This search looks for a maximum zone-centre phonon frequency without LO shift of 418 cm⁻¹, within 30 cm⁻¹, among 13 crystals that contain germanium. Each candidate is calculated in turn, using PBE in the unnamed code.

Each candidate's mean atomic mass is already known. It is listed below.

```
candidate   structure  mean atomic mass (u)
Si4GeC5           R3m                  24.5
GeBi2Te3Se       Imm2                 136.1
Si7Ge            Pmm2                  33.7
Ge5SnN8            Pm                  42.4
Hf2GeN4         I-42d                  69.4
HfGeO4         I4_1md                  52.5
Si2GeN4         I-42d                  26.4
Ge3N4          P6_3/m                  39.1
WMoSi3Ge         Amm2                  72.8
Ge3Se2S          Immm                  68.0
Zr3GeO8        I4/mmm                  39.5
WSiGe            I4mm                  94.9
Ru2SiGe          P2_1                  75.7
```

For crystals that contain germanium, earlier results link the two properties. Those with a higher mean atomic mass mostly have a lower maximum zone-centre phonon frequency without LO shift. The next candidate is chosen on this basis. We start with WSiGe. It gives 358 cm⁻¹. This is too low. So a crystal with a lower mean atomic mass is next: Ru2SiGe, with 75.7 u. It gives 413 cm⁻¹. This is the one that was looked for. The search stops after two runs.